Target: a maximum zone-centre phonon frequency without LO shift of 447.52 cm⁻¹, within 20.00 cm⁻¹, among 13 crystals of space group I-4m2. Candidates were calculated one by one with PET-MAD-S 1.6 in UPET.

The table gives the volume per atom of each candidate, taken from earlier calculations.

```
candidate    volume per atom (Å³)
W4BO                         12.5
MgScSe2I                     29.6
Al2InSb2As                   28.8
AlGa4P5                      20.3
In2SnTe2S2                   27.9
GeSb2Te2Se2                  29.6
MgScTe2I                     35.0
AlIn2Sb2N                    25.5
Al3AsP2                      21.3
SnBN2Cl                      13.4
MgScS2I                      26.8
Hg5SeS4                      26.8
Hg3SeS2                      27.3
```

Among earlier results for crystals of space group I-4m2, those with a larger volume per atom mostly have a lower maximum zone-centre phonon frequency without LO shift, which guides the choice here.

The first candidate is MgScSe2I, with a maximum zone-centre phonon frequency without LO shift of 287.82 cm⁻¹.

The value is too low, so the next candidate, MgScS2I, has a smaller volume per atom (26.8 Å³). It yields 359.87 cm⁻¹.

Linearly, the target should lie at a volume per atom of about 23.4 Å³. The nearest remaining crystal is Al3AsP2 (21.3 Å³), which gives 444.40 cm⁻¹.

This meets the target of 447.52 cm⁻¹, so it is the crystal in question.